Worked problem: a target band gap among crystals of three elements

From 11 crystals of three elements, find one with a band gap of 0.718 eV, to within 0.100 eV. Candidates are calculated singly with LDA in CP2K. All structures come from an earlier relaxation with PBE, a different method.

Already available for every candidate is its mean atomic mass:

```
candidate              mean atomic mass (u)
Mg7MnAs4 (P-42m)                         44
TiCr3O6 (R3)                             30
CaZnF4 (I4_1/a)                          30
Zn3Ga2O6 (R3m)                           39
Fe2NiCu (P4/mmm)                         58
GaAlAs2 (C2)                             62
YAl3N4 (C2/m)                            28
Mg4CdAg5 (P4/mmm)                        75
MgCuSn (half-Heusler)                    69
ScAl3N4 (Cm)                             23
Y2SeO2 (P-3m1)                           58
```

To choose the next candidate, use the trend seen earlier for crystals of three elements: those with a higher mean atomic mass mostly have a smaller band gap. The first candidate is ScAl3N4, with a band gap of 3.607 eV. That is too high, so a crystal with a higher mean atomic mass comes next: Fe2NiCu, with a mean atomic mass of 58 u. It gives 0.000 eV. Below the target: a lower mean atomic mass is needed, and Mg7MnAs4, at 44 u, gives 0.000 eV. Too low. Next is Zn3Ga2O6, chosen for its lower mean atomic mass of 39 u, and it gives 0.760 eV. The search therefore ends here, after four runs, with the crystal that reaches 0.718 eV.